Selecting a crystal by heat capacity at 300 K from crystals of space group Pa-3

Among 12 crystals of space group Pa-3, we look for one whose heat capacity at 300 K equals 23.4 J/(K·mol of atoms), within 0.1 J/(K·mol of atoms), calculating one candidate after another with PET-OMAD-S in UPET.

The table below lists the known mean atomic mass for every candidate.

| candidate | mean atomic mass (u) |
|---|---|
| PdSb2 | 116.65 |
| RhSe2 | 86.95 |
| MgTe2 | 93.17 |
| PtP2 | 85.68 |
| NiAs2 | 69.51 |
| FeS2 | 39.99 |
| PtAs2 | 114.97 |
| AuSb2 | 146.83 |
| CoSe2 | 72.29 |
| FeSe2 | 71.26 |
| PdAs2 | 85.42 |
| SnO2 | 50.24 |

The search draws on earlier results for crystals of space group Pa-3, which show that a higher mean atomic mass mostly comes with a higher heat capacity at 300 K. For the first candidate, MgTe2, the calculation yields a heat capacity at 300 K of 24.4 J/(K·mol of atoms). Since the value is too high, the next choice is CoSe2, with a lower mean atomic mass of 72.29 u. The calculation returns 23.7 J/(K·mol of atoms). We next calculate NiAs2, whose mean atomic mass of 69.51 u lies nearest to the estimate of about 63.34 u from a straight line through the last two results. It gives 23.4 J/(K·mol of atoms). NiAs2 meets the target with 23.4 J/(K·mol of atoms), after three runs.